We search among 8 crystals that contain lead for one with a formation energy of -0.2887 eV/atom within 0.0020 eV/atom, computing one candidate after the other with PBE+D3 in GPAW.

The mean atomic mass is known beforehand for every candidate, as the table shows.

| candidate | structure | mean atomic mass (u) |
|---|---|---|
| LiPb | CsCl type | 107 |
| Li2InPb | P4/mmm | 84 |
| Cd2PbTe3 | P3m1 | 136 |
| ZnPbTe2 | P3m1 | 132 |
| Li2GaPb | P4/mmm | 73 |
| Li2SnPb | P4/mmm | 85 |
| CsPbI3 | cubic perovskite | 144 |
| Li2AlPb | P4/mmm | 62 |

For crystals that contain lead, earlier results link a higher mean atomic mass mostly to a lower formation energy. We pick candidates with this in mind.

1. The first candidate is Li2InPb, and its formation energy comes out as -0.3374 eV/atom.
2. The result falls short of the target. Next comes Li2GaPb, whose mean atomic mass is lower at 73 u, and it yields -0.2884 eV/atom.

This meets the target -0.2887 eV/atom, so this crystal is the one we look for. The search ends after two runs.